### Identification of a crystal with a specified maximum zone-centre phonon frequency without LO shift among crystals of space group P-3m1

Among 9 crystals of space group P-3m1, a crystal with a maximum zone-centre phonon frequency without LO shift of 423.66 cm⁻¹ ± 10.00 cm⁻¹ is sought. Candidates are calculated one after another using CP2K at the LDA level.

The following values of volume per atom were taken from earlier calculations on the candidates.

| candidate | volume per atom (Å³) |
|---|---|
| Sc2AlN3 | 9.949 |
| AlGaCu2O4 | 10.175 |
| Al2Ge2S5 | 18.019 |
| Ge3Sn | 24.513 |
| Si5Sn | 21.510 |
| Sc2GaN3 | 10.334 |
| Si5Ge | 19.882 |
| Sc2BN3 | 8.983 |
| Sc2InN3 | 11.381 |

Earlier results for crystals of space group P-3m1 show that those with a larger volume per atom mostly have a lower maximum zone-centre phonon frequency without LO shift. This is used to guide the choice of candidates.

The search begins with Sc2InN3, giving 630.43 cm⁻¹. As the last result is too high, Al2Ge2S5, with a larger volume per atom (18.019 Å³), was calculated next and gave 425.26 cm⁻¹. The result lies within the tolerance, and the crystal is taken as the one that was looked for.